The question to be answered is at which biaxial strain in the (001) plane the volume per atom of ZrTi2Pb3O9 (Pmm2) reaches 13.514 Å³, within 0.003 Å³. It is answered by calculations with PET-MAD-S 1.6 in UPET. Calculations can be carried out at the following settings only: -1, 0, +1 and +2 %.

A starting value of 13.523 Å³ is obtained at 0 %. It is known that stretching a crystal usually gives it more volume. With the current value too high, the setting is therefore moved to −1 %, and 13.516 Å³ is obtained. This is within the tolerance, and the search is ended.